Finding the thickness of a film with (001) faces that gives MgZnO2 (I4_1/amd) a chosen band gap

This example asks at which thickness of a film with (001) faces the band gap of MgZnO2 (I4_1/amd) equals 1.41 eV, to within 0.01 eV. We answer it by calculations in GPAW with PBEsol. Calculations are available only at the following settings: 4.3, 6.4, 8.5 and 10.6 Å.

At 6.4 Å, the first calculation gives 1.30 eV. Too low, then. One result alone does not show the direction, so the next run is at 4.3 Å. The result is 1.25 eV.

The direction was wrong, so we go the other way, to 8.5 Å. The result is 1.37 eV. The last step went the right way but not far enough, so the next run is at 10.6 Å, further on. It gives 1.41 eV. The search therefore ends after four runs, since the result is within the tolerance.